Which of 8 crystals that contain selenium has a Debye temperature of 260.04 K within 2.00 K? Candidates calculated in turn with PET-OMAD-S using UPET.

Known values of volume per atom from previous calculations, per candidate:

```
candidate	structure	volume per atom (Å³)
CdSn3Se4	R-3m	25.310
Cu2HgPbSeS3	Cc	22.318
Be3Cd3Se5S	P3m1	21.691
Cd2Pb2TeSe2S	Pm	25.983
Mg3Cd5Hg2Se8S2	Pm	26.932
Bi3SbTe3Se3	Cm	30.314
Cd4Te3Se	P-4m2	32.641
Sn6Te5Se	P2/m	30.177
```

For crystals that contain selenium, earlier results give a trend: where the volume per atom is larger, the Debye temperature is mostly lower. The choice of candidates follows this.

Began with Mg3Cd5Hg2Se8S2, which gives 179.82 K. Below target, so smaller volume per atom next: Be3Cd3Se5S, volume per atom 21.691 Å³, gives 259.49 K. This crystal fits. No further candidates checked.